Target: a Debye temperature of 168 K, within 3 K, among 12 crystals that contain mercury. Candidates are run one by one with PET-OMat-S+D3(BJ) in UPET. Candidates and their volume per atom, known from earlier calculations:

| candidate | volume per atom (Å³) |
|---|---|
| HgCdSe2 (P3m1) | 29.15 |
| Hg3TeSeS (P3m1) | 30.11 |
| ZnHg2Se3 (I-4m2) | 27.07 |
| ZnCdHgTe3 (P3m1) | 32.63 |
| ZnCd8Hg3Se10S2 (P1) | 27.76 |
| Mg3Zn2CdHg2Te8 (C2) | 32.40 |
| Zn3HgSeS3 (R3m) | 21.72 |
| MgZn2Cd3Hg2Te8 (C2) | 32.83 |
| Hg2SeS (P3m1) | 27.70 |
| Zn2Hg2TeSe2S (P3m1) | 26.31 |
| Zn2HgSe2S (Imm2) | 23.65 |
| MgHgTe2 (R3m) | 34.01 |

The choice is guided by earlier results for crystals that contain mercury: where the volume per atom is larger, the Debye temperature is mostly lower. For ZnCdHgTe3, the first candidate, the result is 155 K. Too low, so next is Hg3TeSeS, with its smaller volume per atom (30.11 Å³). It comes out at 136 K. For Hg3TeSeS, the result moved away from the target. Volume per atom does not tell the whole story, so the search continues. To bring the value up, Zn2Hg2TeSe2S follows, whose volume per atom of 26.31 Å³ is smaller. Result: 176 K. A linear estimate gives a volume per atom of about 27.07 Å³. The closest remaining candidate is ZnHg2Se3, at 27.07 Å³, with 170 K. This crystal is the one looked for, found after four runs.